The aim was a transverse strain of -0.59 % for Zn4SeS3 (P3m1), with a tolerance of 0.06 %, reached by varying the strain along [11-20] under uniaxial stress. All runs were done in VASP 6.6.1 at the PBEsol level. Runs were available for -2, -1, +1 and +2 %, and only for these.

The run at -2 % came first and yielded 0.59 %. The result up to this point was too high, and a crystal that is stretched in one direction usually shrinks across it. The search accordingly moved to -1 %, where the value was 0.30 %.

A straight line through the last two runs reached the target at about +2.1 %. The nearest available setting was +2 %, which gave -0.60 %. The search ended here, since the result was within the tolerance.